## How to search crystals of space group P4/mmm for a target transverse speed of sound

Which of these 12 crystals of space group P4/mmm has a transverse speed of sound of 4.01 km/s, to within 0.10 km/s? To find out, we calculate the transverse speed of sound for one candidate at a time, using PET-MAD-S 1.6 in UPET. For each candidate, the mean nearest-neighbour distance is already known from earlier calculations. The table that follows lists them.

```
candidate   mean nearest-neighbour distance (Å)
Sc2InN3                                   2.245
K2PdF4                                    2.197
GaCuTe2                                   2.823
KWN2F                                     2.163
AuPd                                      2.822
Li5GaTeN2                                 2.114
TaMoC2                                    2.205
Rb2ClF                                    3.123
Al2RhRu                                   2.582
La2MgTlAg4                                3.112
GeSnSeS                                   2.865
Zr2TiAl                                   2.997
```

When we choose among the candidates, a pattern from earlier results helps. In crystals of space group P4/mmm, those with a larger mean nearest-neighbour distance mostly have a lower transverse speed of sound.

1. We begin the search with Zr2TiAl. The result is 2.40 km/s.
2. Too low, so next comes Al2RhRu with a smaller mean nearest-neighbour distance of 2.582 Å, giving 3.83 km/s.
3. Since the value is too low, a crystal with a smaller mean nearest-neighbour distance is chosen next. This is TaMoC2, with 2.205 Å, and it gives 3.22 km/s.
4. Here the rule of thumb fails: TaMoC2 takes us away from the target. The mean nearest-neighbour distance is a useful guide, but not the only thing that counts. We go on to the next step. Since the value is too low, a crystal with a smaller mean nearest-neighbour distance is chosen next. This is KWN2F, with 2.163 Å, and it gives 4.03 km/s.

That is within the tolerance, which means we have found the crystal we wanted.